Screening crystals of space group Fm-3m for a target maximum zone-centre phonon frequency without LO shift

Problem: find a crystal among 12 crystals of space group Fm-3m with a maximum zone-centre phonon frequency without LO shift of 825.2 cm⁻¹, within 20.0 cm⁻¹. Method: calculate the maximum zone-centre phonon frequency without LO shift with PBEsol in the unnamed code, candidate by candidate. Earlier calculations give the volume per atom of each candidate, as listed in the table below.

```
candidate   volume per atom (Å³)
Cs2HfI6                    42.50
Cs2AlAgCl6                 25.74
Tl2OsBr6                   28.57
TiRh7                      13.59
Ba2TlRuO6                  14.28
Na6CdBr8                   27.56
Cs2WI6                     39.42
LiRePb2O6                  12.23
K2OsBr6                    29.53
Rb2OsBr6                   30.65
Hf2Ga6C                    15.89
Cs2AgPdF6                  16.89
```

Among crystals of space group Fm-3m, a larger volume per atom mostly goes with a lower maximum zone-centre phonon frequency without LO shift, according to earlier results. We use this to choose the next candidate.

The search starts with Tl2OsBr6, which gives 229.6 cm⁻¹.

The value falls short of the target, which points to a crystal with a smaller volume per atom. LiRePb2O6 has 12.23 Å³, and its calculation gives 819.7 cm⁻¹.

The search is therefore complete after two runs, and this crystal is the answer.